The question is at which shear strain between [100] and [010] the minimum direct gap of AlGa4In3P8 (Pm) reaches 1.707 eV, within 0.008 eV. I answered it with HSE06@PBE calculations in GPAW. The geometries come from an earlier relaxation with r2SCAN. That is not the method behind the values here. At the moment the only settings I can compute are 0, +2.25, +4.5 and +6.75 %.

I started at 0 %. That gives 1.796 eV. My first run sat at the very end of the available settings. Its value came out too high. So the search can only move in one direction. I ran +2.25 % next. The result is 1.765 eV. Drawing a straight line through the last two points puts the target near +6.5 %. The nearest setting I can use is +6.75 %. It gives 1.639 eV. From the last two runs, a linear estimate gives about +4.3 %. The closest available choice is +4.5 %. The result there is 1.707 eV. This is close enough to 1.707 eV. The search ends after four runs.